This search looks for the strain along [1-100] under uniaxial stress at which the volume per atom of Al2O3 (R-3c) hits 8.668 Å³ to within 0.010 Å³, using PBEsol as implemented in VASP. Runs are possible only at -1.5, 0, +1.5 and +3 %.

A first calculation at +3 % yields 8.700 Å³. The current result is too high. It helps to recall that stretching a crystal usually gives it more volume. Following that, we moved to 0 %, with a result of 8.564 Å³.

With the target bracketed by the runs at 0 % and +3 %, +1.5 % is the natural next choice. It gives 8.632 Å³. Between the neighbouring settings +1.5 % and +3 % the result passes through 8.668 Å³, but neither run lands within the tolerance. The nearest is +3 % with 8.700 Å³. A straight line between the two results puts the crossing at about +2.3 %. No setting is found.